Search among crystals of three elements for a target effective hole mass

Candidates: 10 crystals of three elements. Wanted: an effective hole mass of 0.32 mₑ, allowing 0.03 mₑ. Each is calculated in turn with rVV10 in VASP. These calculations use geometries relaxed earlier with r2SCAN.

Table of minimum direct gaps for the candidates, taken from earlier calculations:

| candidate | structure | minimum direct gap (eV) |
|---|---|---|
| CaTiN2 | P3m1 | 2.030 |
| TiCdN2 | P3m1 | 0.643 |
| Zn2SeS | P3m1 | 1.153 |
| Li7TaO6 | R3 | 4.715 |
| TiNiGe | half-Heusler | 1.343 |
| ZrSnO3 | P4mm | 2.123 |
| Mg4As2Se | P-6m2 | 0.567 |
| Li7VO6 | R3 | 1.818 |
| TiZnN2 | P3m1 | 1.348 |
| Ga2InP3 | I-4m2 | 1.007 |

For crystals of three elements, a larger minimum direct gap has mostly gone with a larger effective hole mass in earlier results. This guides the choice here.

Run 1: Li7TaO6, with an effective hole mass of 1.17 mₑ. Going to a smaller minimum direct gap because the value is too high: TiZnN2, minimum direct gap 1.348 eV, result 0.42 mₑ. From a linear estimate the target should lie at a minimum direct gap of about 0.899 eV. The nearest candidate still untried is Ga2InP3, at 1.007 eV, which gives 0.17 mₑ. Linear estimate from the last two results: target near a minimum direct gap of 1.212 eV. Closest remaining candidate is Zn2SeS (1.153 eV). Result: 0.34 mₑ. This is the crystal sought (target 0.32 mₑ). Search stopped after four runs.